Which of these 13 films that contain tantalum has a density of states near the Fermi level of 0.448 states/eV per atom, to within 0.030 states/eV per atom? We find out by calculating candidates one after another with PBEsol in GPAW. The mean nearest-neighbour distance for each candidate is already known from earlier calculations:

```
candidate       crystal structure    film  mean nearest-neighbour distance (Å)
TiTaSi4(010)                 Amm2   5.3 Å                               2.4900
TaNbC2(11-20)               P-6m2   5.5 Å                               2.0732
TiTaSi2(11-20)              P-6m2   4.4 Å                               2.5537
TaMn2Al(110)              Heusler   4.2 Å                               2.4433
Ta2NbN3(10-10)              P-62m  18.0 Å                               2.0535
TaSiC2(11-20)              P6_3mc   4.8 Å                               1.8792
TaW(100)                     Cmmm  12.8 Å                               2.7037
CsTaTe3(10-10)           P6_3/mmc  20.7 Å                               2.9881
TaAl2Pt(010)               Pmc2_1  17.0 Å                               2.6731
Ta2GaC(10-10)            P6_3/mmc   5.4 Å                               2.2678
HfTaC2(110)                P4/mmm   9.0 Å                               2.1904
Ta2Si(101)                 I4/mcm   9.7 Å                               2.5680
TiTaAl2C4(010)               C2/m   6.2 Å                               2.0712
```

Earlier work on films that contain tantalum gives a useful rule of thumb: larger mean nearest-neighbour distance, mostly higher density of states near the Fermi level. That is what steers the next pick. Our first run is on TiTaSi4(010), which gives 0.641 states/eV per atom. Since the value is too high, we try Ta2GaC(10-10), which has a smaller mean nearest-neighbour distance of 2.2678 Å. Result: 0.453 states/eV per atom. So this is the one, and the search ends here.